The question is at which pressure the lattice parameter a of KCdCO3F (P-6m2) comes to 5.0026 Å, within 0.0060 Å. It was answered by calculations with PET-MAD-S 1.6 using UPET. Calculations can be performed only at the following settings: 0, 1.5, 3 and 6 GPa.

The first run, at 0 GPa, gave 5.0357 Å. Because pressure usually shortens the lattice parameters, a value that is too high indicates on which side the next setting should lie. Accordingly, 3 GPa was tried, with a result of 4.9705 Å. According to a straight line through the two latest results, the target lies at about 1.5 GPa. At 1.5 GPa, the nearest possible setting, 5.0015 Å was obtained. With this, the target was reached to within the tolerance after three runs in total.

The runs described above are listed in the following table in the order in which they were performed.

```
pressure (GPa)   a (Å)
0               5.0357
3               4.9705
1.5             5.0015
```